Which of 10 crystals of space group P4/mmm that contain nitrogen has a minimum direct gap of 3.24 eV, within 0.10 eV? The minimum direct gap is calculated for one candidate at a time, with PBEsol in ABINIT.

Below, the mean atomic mass, already known for every candidate, is listed.

| candidate | mean atomic mass (u) |
|---|---|
| Al5GaN6 | 24.1 |
| Sc2AlInN4 | 36.0 |
| Ag4BN2Cl | 63.2 |
| Ca6TeCN2 | 40.8 |
| Sc2GaInN4 | 41.3 |
| ScInN2 | 46.9 |
| YSc2InN4 | 43.7 |
| YAl7N8 | 24.4 |
| Al7GaN8 | 23.2 |
| YAl5N6 | 25.7 |

Earlier results for crystals of space group P4/mmm that contain nitrogen show that those with a higher mean atomic mass mostly have a smaller minimum direct gap. This was used to guide the choice of candidates.

The calculation for the first candidate, Sc2AlInN4, yields 0.80 eV. With the result too low, Al7GaN8 is taken next, as its mean atomic mass of 23.2 u is lower. It gives 3.27 eV. The target 3.24 eV is thereby met, so this crystal was taken as the one looked for.